### Search over biaxial strain in the (001) plane for a target density in Nb3W4Mo (Cmm2)

The search described below seeks the biaxial strain in the (001) plane at which Nb3W4Mo (Cmm2) has a density of 13.678 g/cm³, within 0.030 g/cm³, with every run done with PET-OMat-S in UPET. Runs are available at -2, -1, 0, +1 and +2 % and at no other settings, which means the setting in question can only be one of these.

Starting at +2 %, the calculation gives 13.416 g/cm³.
It is known that stretching a crystal usually lowers its density. With the current value too low, this pointed the search toward 0 %, and the run there gave 13.664 g/cm³.
That is close enough to 13.678 g/cm³ to fall within the tolerance, and no further runs were needed.